The question is at which strain along [001] under uniaxial stress the volume per atom of SrHgPBr (Pmm2) reaches 32.56 Å³, within 0.06 Å³. I answered it with PBE calculations in VASP. Only the following settings are available for the runs: -2, -1, 0, +1 and +2 %.

The run at -2 % is the starting point, and it yields 31.41 Å³.

The value so far is too low. Since stretching a crystal usually gives it more volume, the next setting to try is -1 %, and that gives 31.69 Å³.

Drawing a straight line through the last two points puts the target near +2.1 %. The closest setting I can use is +2 %, and it gives 32.53 Å³.

The result is within the tolerance around the target, which ends the search after three runs.